Ru (hcp): vary pressure until the Drude plasma energy is 8.767 eV (tolerance 0.020 eV). Calculated with PBE using VASP. Runs are available only at 0, 4, 8 and 16 GPa.

Start at 0 GPa. Result: 8.647 eV. Result of the first run is below the target. That run already sat at the limit of the range, so the search can only move one way. 8 GPa gives 8.854 eV. From a linear fit to the last two runs, target near 4.6 GPa. Closest setting 4 GPa gives 8.756 eV. That meets the tolerance. No further runs needed.

Run list, in order of execution:

```
pressure (GPa)  Drude plasma energy (eV)
0                                  8.647
8                                  8.854
4                                  8.756
```